### Locating the pressure at which CrWCN (I-4m2) reached the desired maximum atomic spin moment

In this section, the pressure was sought at which the maximum atomic spin moment of CrWCN (I-4m2) reached 1.57 μB to within 0.01 μB. The runs were made with LDA in VASP. The crystal structures had been relaxed beforehand with PBEsol. No settings other than 0, 2, 4 and 6 GPa could be used for the runs.

The value obtained in the first run, at 0 GPa, was 1.66 μB. The first run used the extreme setting at one end of the available range, and its value was already too high. Only settings on one side of it could therefore bring the value down, and the next run used 2 GPa, which gave 1.63 μB. A linear estimate from the last two runs placed the target near 6.0 GPa. The run was made at the nearest available setting, 6 GPa, and gave 1.57 μB. Since the value was within the tolerance, the search concluded, having required three runs in all.